Search over biaxial strain in the (001) plane for a chosen maximum zone-centre phonon frequency without LO shift of Sr2ZnN2 (I4/mmm)

This section looks for the biaxial strain in the (001) plane that gives Sr2ZnN2 (I4/mmm) a maximum zone-centre phonon frequency without LO shift of 660.6 cm⁻¹, within 0.8 cm⁻¹. All runs use PBEsol in Quantum ESPRESSO. Calculations are available only at -1, 0, +1 and +2 %.

The search starts at 0 %. The result is 663.1 cm⁻¹.

The value so far is above the target. The direction of change is not yet known. A second run at +2 % gives 670.8 cm⁻¹.

The straight line through the last two points gives -0.6 %. The nearest possible setting is -1 %. There the value is 658.9 cm⁻¹.

No setting meets the tolerance. The target of 660.6 cm⁻¹ falls between the results for -1 % and 0 %. These two settings are neighbours. -1 % comes closest, at 658.9 cm⁻¹. Linear interpolation puts the target at about -0.6 %.